Task: find the biaxial strain in the (110) plane at which Ba2FeHgS4 (P4/mmm) has a mean nearest-neighbour distance of 2.5148 Å, give or take 0.0004 Å. Each run uses PBEsol in the unnamed code. Runs are only possible at -1, -0.5, 0, +0.5 and +1 %.

At +0.5 %, the starting point, the value is 2.5168 Å. The current value is too high. It is known that stretching a crystal usually moves its atoms apart. This points towards -0.5 %, which gives 2.5124 Å.

Fit a straight line to the last two points. It meets the target at about +0.05 %. So the next run is at 0 %, the nearest setting, and gives 2.5146 Å. The target is met, so the search finishes.

The table below lists every run described above, in the order in which they were made.

| strain (%) | mean nearest-neighbour distance (Å) |
|---|---|
| 0.5 | 2.5168 |
| -0.5 | 2.5124 |
| 0 | 2.5146 |